## Required share of Si replaced by Sn for a target Debye temperature in Si (diamond)

We need the share of Si replaced by Sn that brings the Debye temperature of Si (diamond) to 638.3 K, within 20.0 K. Runs are made with PBEsol in VASP 6.6.1. The calculations cover 0, 37.5, 50, 75 and 100 %. No other settings are available.

We begin at 50 % and get 320.3 K. The value is below target. To find the direction, we run at 75 %. Result: 241.5 K.

That step moved away from the target. A run on the other side, at 0 %, gives 624.8 K. This falls within the tolerance, and the search is done.